**Matching a target minimum direct gap among crystals that contain indium**

Using HSE06@PBE in GPAW, we calculate the minimum direct gap of 16 crystals that contain indium one after another until one reaches 1.556 eV within 0.100 eV. The calculations start from structures relaxed with r2SCAN. The table below lists the mean atomic mass of each candidate, which is known beforehand.

```
candidate	structure	mean atomic mass (u)
Al2Ga3InN6	Pm	38.5
AlGa2InP4	Cm	50.6
In6Br5Cl	C2/m	93.7
InS	Pnnm	73.4
InAgI2	I4/mcm	119.1
AlGaIn6N8	P3m1	56.1
K2InBO4	F-43m	33.5
RbIn2AgBr8	P-1	88.5
MgIn4CdS8	F-43m	60.9
AlIn2P3	Imm2	58.3
In2CdSe4	I-4	94.0
GaInO3	R3m	46.5
GaInAsP	Cm	72.6
AlIn2As3	Imm2	80.2
AlIn3AsP3	Cm	67.4
In2SnF6	Fm-3m	51.4
```

Among crystals that contain indium, a higher mean atomic mass mostly goes with a smaller minimum direct gap in earlier results. We use this trend to choose the next candidate.

Starting with AlIn2P3, we find a minimum direct gap of 2.080 eV.

This is too high, so we turn to a crystal with a higher mean atomic mass: GaInAsP, with 72.6 u, gives 0.801 eV.

The last two results place the target at a mean atomic mass of about 64.2 u on a straight line. Nearest among the remaining crystals is AlIn3AsP3 (67.4 u), which gave 1.589 eV.

With this result, the search finds the crystal that matches the target of 1.556 eV.